We seek, among 10 crystals that contain vanadium, a crystal with an elastic constant C44 of 85.4 GPa. A deviation of 5.0 GPa is accepted. Each candidate is calculated separately with PET-OMAD-S, using UPET. We begin with known results. Earlier calculations provide the volume per atom of each candidate, as listed below.

| candidate | structure | volume per atom (Å³) |
|---|---|---|
| ZrV3C4 | Pm-3m | 9.8 |
| TaVMoC2 | R3m | 11.2 |
| VN | rock salt | 8.4 |
| Sc3V3N8 | P-6 | 14.2 |
| YVO4 | I4_1/amd | 13.1 |
| YVS4 | I4_1/amd | 23.4 |
| V2B | CdI2 type | 11.1 |
| HfV3N4 | Pm-3m | 9.3 |
| HfTaV2Ge2 | P4mm | 15.5 |
| TiTaVC3 | I4mm | 9.9 |

For crystals that contain vanadium, earlier results indicate that the volume per atom and the elastic constant C44 tend to move in opposite directions. This informs which candidate to try.

The starting candidate is YVS4. The value obtained is 19.5 GPa. The result lies below the target. We therefore turn to a crystal with a smaller volume per atom: HfTaV2Ge2, at 15.5 Å³. Its value is 83.6 GPa. This is the crystal we were looking for.